I looked for the biaxial strain in its plane at which the ionisation energy of GeSe (single layer) hits 4.69 eV (tolerance 0.03 eV), using HSE06@PBE in GPAW 26.7.0. Relaxation was done separately, with PBEsol. Runs are only available at 0, +0.8, +1.6 and +3.2 %.

Starting at 0 %: 4.39 eV. Since the starting run used an extreme setting and fell short, everything left lies on one side of it. +1.6 % is next and gives 4.69 eV. Close enough to 4.69 eV, so that ends the search after two runs.